Among 12 crystals of space group P-6m2 that contain nitrogen, we want one with a density of states near the Fermi level of 0.47 states/eV per atom, accepting a deviation of up to 0.03 states/eV per atom. The candidates are run one by one with r2SCAN+rVV10 in VASP. The crystal structures were relaxed beforehand with rev-vdW-DF2, a different method from the one used for these values. The following table lists the mean atomic mass of each candidate, known before the search.

<table>
<tr><th>candidate</th><th>mean atomic mass (u)</th></tr>
<tr><td>HgSnPN</td><td>91.07</td></tr>
<tr><td>SiPbN2</td><td>65.82</td></tr>
<tr><td>ScB3N4</td><td>16.68</td></tr>
<tr><td>CoBN2</td><td>24.44</td></tr>
<tr><td>SrSiN2</td><td>35.93</td></tr>
<tr><td>SiGeN2</td><td>32.18</td></tr>
<tr><td>InB3P2N2</td><td>29.65</td></tr>
<tr><td>InB3N4</td><td>25.41</td></tr>
<tr><td>BaSiN2</td><td>48.36</td></tr>
<tr><td>HgSiPN</td><td>68.41</td></tr>
<tr><td>CdGeN2</td><td>53.26</td></tr>
<tr><td>CaSiN2</td><td>24.04</td></tr>
</table>

Within crystals of space group P-6m2 that contain nitrogen, earlier results link a higher mean atomic mass to a higher density of states near the Fermi level in most cases. This relation shapes the choice of candidates.

The first candidate is SiPbN2, and its density of states near the Fermi level comes out as 0.56 states/eV per atom.

Since the value is too high, we picked CdGeN2, which has a lower mean atomic mass of 53.26 u. The result is 0.52 states/eV per atom.

A linear estimate from the two most recent results gives a mean atomic mass of about 37.56 u. The nearest remaining crystal is SrSiN2, with 35.93 u, and it gives 0.49 states/eV per atom.

That matches the target of 0.47 states/eV per atom within the tolerance, and the search ends after three runs.